Crystals that contain ruthenium screened for a target density of states near the Fermi level

There are 13 crystals that contain ruthenium to choose from. We look for one with a density of states near the Fermi level of 1.71 states/eV per atom, within 0.06 states/eV per atom. The density of states near the Fermi level is calculated with WC in FLEUR MaX-R8.1, one candidate at a time. The structures used here come from an earlier relaxation with PBE. The table below lists the candidates with their known mean atomic mass.

```
candidate                  mean atomic mass (u)
SrRuO3 (Cmcm)                              47.3
RuPbO3 (cubic perovskite)                  71.3
LiCrRu2 (Heusler)                          65.3
TaZn2Ru (Heusler)                         103.2
Al4Ni2RhRu (R-3m)                          53.7
Al2NiRu (P4/mmm)                           53.4
NiIrRuSi6 (I4mm)                           57.8
Ni2CuRu (P-6m2)                            70.5
CoRu (CsCl type)                           80.0
NiRu (Cmmm)                                79.9
RuOs (Cmmm)                               145.6
NiRuSi4 (P4/mmm)                           45.4
Ba2TaRuO6 (Fm-3m)                          65.3
```

Earlier results for crystals that contain ruthenium show a trend. Those with a higher mean atomic mass mostly have a higher density of states near the Fermi level. We use this to choose the next candidate. We begin with LiCrRu2, which gives 0.82 states/eV per atom. The last result is too low. We therefore try CoRu, whose mean atomic mass of 80.0 u is higher. This gives 1.74 states/eV per atom. This crystal meets the tolerance. The search ends after two runs.